The question for ScGaN2 (R-3m) is which pressure gives a volume per atom of 10.198 Å³ within 0.040 Å³. Runs with PBEsol in VASP settle it. Calculations can be done at 0, 4, 8 and 16 GPa only, which sets the resolution of the answer.

The first run, at 4 GPa, gives 10.124 Å³. The current result is too low, and pressure lowers the volume per atom. The search accordingly continues with 0 GPa and obtains 10.303 Å³. The search ends without a match. Settings 0 GPa and 4 GPa are neighbours, and their results enclose 10.198 Å³, yet both fall outside the tolerance. Closest is 4 GPa at 10.124 Å³. Linear interpolation puts the target near 2.3 GPa.